## Matching the mean nearest-neighbour distance of Si4SnC5 (R3m) to a target through the biaxial strain in the (10-10) plane

Using UPET and PET-OMAD-S, we sought the biaxial strain in the (10-10) plane at which the mean nearest-neighbour distance of Si4SnC5 (R3m) comes to 1.929 Å, with a tolerance of 0.003 Å. We can run at -1.2, 0, +1.2 and +2.4 % and at no other setting.

The run at 0 % comes first and gives 1.904 Å. With the value too low and given that stretching a crystal usually moves its atoms apart, the search continues at +1.2 %: 1.920 Å. A straight line through the last two runs reaches the target near +1.9 %. The nearest available setting, +2.4 %, gives 1.936 Å. No available setting reaches 1.929 Å within tolerance. It lies between the results for the neighbours +1.2 % and +2.4 %, of which +2.4 % is closer, with 1.936 Å. A straight line between them gives about +1.9 %.